We search for the shear strain between [110] and [001] at which the minimum direct gap of InP (zinc blende) reaches 0.970 eV within 0.007 eV, computing each run with r2SCAN+D3(BJ) in GPAW 26.7.0. The crystal structures stem from an earlier relaxation with r2SCAN. The setup permits runs at 0, +1.2, +2.4 and +3.6 %. No intermediate or further settings enter the calculation.

Starting at +2.4 %, we find 0.925 eV. This is too low, and one run does not show which way to go, so we make a second run at +3.6 %. It gives 0.875 eV.

A straight line through the two latest runs points to about +1.3 %. The closest available setting, +1.2 %, returns 0.971 eV. That meets the tolerance, so no further run is needed.